For 12 crystals of space group R3, the question is which one has a band gap of 1.6 eV within 0.2 eV. Runs use RPBE with SIESTA, one crystal at a time.

Known formation energy of the candidates, from earlier calculations:

| candidate | formation energy (eV/atom) |
|---|---|
| Al3InO6 | −2.41 |
| Si7Sn | 0.23 |
| Al2GaInO6 | −2.11 |
| YScO3 | −3.40 |
| CoNi3Sn4 | 0.08 |
| LaYSc2O6 | −3.33 |
| TaNbAg2O6 | −1.87 |
| Li2TaNbO6 | −2.57 |
| LaSc3O6 | −3.37 |
| Na2TaNbO6 | −2.52 |
| HfNi2SnO6 | −1.58 |
| AlGaIn2O6 | −1.84 |

The candidates are crystals of space group R3. Earlier results for crystals of space group R3 indicate that a higher formation energy mostly comes with a smaller band gap, and this guides which candidate is tried.

A first calculation for HfNi2SnO6 yields 1.2 eV.

This is too low, so a crystal with a lower formation energy is next: TaNbAg2O6, with −1.87 eV/atom. It gives 2.2 eV.

Drawing a straight line through the last two results gives a formation energy near −1.70 eV/atom. AlGaIn2O6, with −1.84 eV/atom, is the closest left and gives 1.6 eV.

This crystal is the one that was looked for. No further candidates are checked.